The aim is to find which of 13 crystals of space group Pnma has a formation energy of -0.487 eV/atom, within 0.070 eV/atom. The formation energy is calculated for one candidate at a time with PBEsol in VASP.

The mean atomic mass of each candidate is already known and is listed below.

```
candidate  mean atomic mass (u)
LiMgAs                     35.4
Na2S                       26.0
SrInGe                     91.7
BiSbTe3                   142.7
RbPbI3                    134.7
SrCaSn                     82.1
VInO3                      42.8
CoWB                       84.5
BiSbS3                     85.4
ZrAs2                      80.4
LiCdPO4                    30.6
YP2                        50.3
BiSbSe3                   113.5
```

For crystals of space group Pnma, earlier results indicate that the formation energy is mostly higher when the mean atomic mass is higher. This rule guided the next choice.

SrCaSn is calculated first. Its formation energy is -0.716 eV/atom. Because the result is too low, SrInGe is calculated next, as its mean atomic mass of 91.7 u is higher. It gives -0.504 eV/atom. The result matches the target of -0.487 eV/atom, so this is the crystal sought. The search took two runs.